Among 11 films with (100) faces, one with a minimum direct gap of 2.763 eV (tolerance 0.100 eV) is wanted. Candidates are calculated singly with PBEsol in the unnamed code. Known values of mean nearest-neighbour distance from earlier calculations are collected here for all candidates.

| candidate | crystal structure | film | mean nearest-neighbour distance (Å) |
|---|---|---|---|
| SrCaTi2O6(100) | I-42m | 5.4 Å | 1.9421 |
| Sr2TaGaO6(100) | I4/m | 8.3 Å | 2.0189 |
| SiO2(100) | P4_12_12 | 7.5 Å | 1.6221 |
| HfO2(100) | Pca2_1 | 10.5 Å | 1.9992 |
| MgZn2Te3(100) | Imm2 | 6.5 Å | 2.6153 |
| Zn3Hg2Se5(100) | Imm2 | 4.1 Å | 2.4117 |
| AlIn2Cu3O6(100) | C2/m | 5.1 Å | 1.8927 |
| GaInSb2(100) | Pmn2_1 | 8.9 Å | 2.6858 |
| AlAgHg2S4(100) | I-42m | 5.8 Å | 2.2995 |
| ZrTiO4(100) | I-4m2 | 5.8 Å | 1.8916 |
| KAuS(100) | Cmcm | 9.4 Å | 2.5857 |

In earlier results for films with (100) faces, the minimum direct gap is mostly smaller where the mean nearest-neighbour distance is larger. The search relies on this within these crystals.

1. For AlIn2Cu3O6(100), the first candidate, the calculated minimum direct gap is 1.147 eV.
2. Since the value is too low, we choose SiO2(100), whose mean nearest-neighbour distance is smaller at 1.6221 Å. The result is 5.651 eV.
3. A straight line through the two latest results suggests a mean nearest-neighbour distance of about 1.7956 Å. The next run is for ZrTiO4(100), at 1.8916 Å, and gives 2.827 eV.

The search therefore ends here, with this crystal as the one sought.